Searching crystals that contain bromine for a crystal with the band gap I need

The aim is to find, among 12 crystals that contain bromine, a crystal whose band gap is 4.7 eV to within 0.2 eV. Each candidate is calculated in turn with WC using Elk 10.4.9. Before these calculations, all structures had been relaxed with PBE.

The mean atomic mass, known beforehand for all candidates, is given in the table below.

| candidate | structure | mean atomic mass (u) |
|---|---|---|
| CsLiBrCl | R3m | 63.80 |
| CsCaBrCl2 | P4/mmm | 64.76 |
| LaBr3 | P6_3/m | 94.66 |
| Ag2SeBr6 | Fm-3m | 86.02 |
| AgBr | rock salt | 93.89 |
| K2SeBr6 | Fm-3m | 70.73 |
| NaBr | rock salt | 51.45 |
| Na3CuBr4 | P-43m | 56.52 |
| Na4BrCl3 | I4/mmm | 34.78 |
| Cs2SnBr6 | Fm-3m | 95.99 |
| BaBrCl | P4/nmm | 84.23 |
| CsCaBr3 | cubic perovskite | 82.54 |

In earlier results for crystals that contain bromine, those with a higher mean atomic mass have mostly had a smaller band gap, and this guides the choice here. Starting with K2SeBr6, the calculation gives 1.6 eV. That is too low, so the next candidate should have a mean atomic mass that is lower: Na4BrCl3, with 34.78 u. It gives 4.6 eV. That matches the target of 4.7 eV, and the search ends after two runs.